The following runs, performed with PBE+D3 in CP2K, seek the biaxial strain in the (0001) plane that brings the density of GaInSeS (R3m) to 4.797 g/cm³, with a tolerance of 0.010 g/cm³. Calculations are available only at the following settings: -1.6, -0.8, 0, +0.8 and +1.6 %.

A first calculation at 0 % returns 4.740 g/cm³. So far the result is too low. It is known that stretching a crystal usually lowers its density. The search therefore moves to -1.6 %, which yields 4.850 g/cm³. The straight line defined by the last two runs meets the target at approximately -0.83 %. The next run is therefore made at -0.8 %, the nearest available setting, giving 4.793 g/cm³. The result is within the tolerance, so no further run is needed. In total, three runs were made.